Finding a crystal with a set density among crystals that contain antimony

Among 14 crystals that contain antimony, the aim was a density of 5.402 g/cm³ to within 0.100 g/cm³. Each candidate was calculated in turn with PET-MAD-S 1.6+D3(BJ) in UPET. The known mean atomic mass of all candidates is given below.

```
candidate          mean atomic mass (u)
B4Sb3P (P-43m)                       55
Al3SbAs2 (Imm2)                      59
Ga5SbAs4 (R3m)                       77
AlSb (wurtzite)                      74
B2SbP (P-4m2)                        44
Al6Sb2As3P (Pmm2)                    55
Al2InSb3 (P3m1)                      89
In2SbP (P-4m2)                       96
Sb2Te2Se (R3m)                      116
Al5GaSb6 (Pm)                        78
IrSbS (Pmn2_1)                      115
K5AuSbP (P6_3mc)                     68
Bi3SbTe6 (Cm)                       151
Al2SbAs (P3m1)                       63
```

The choice was guided by earlier results for crystals that contain antimony: a higher mean atomic mass mostly went with a higher density.

The density of Al5GaSb6, the first candidate, was 4.465 g/cm³. This was too low, so the next candidate had a higher mean atomic mass: In2SbP, at 96 u. It gave 5.365 g/cm³. This was the crystal being looked for, and the search ended there.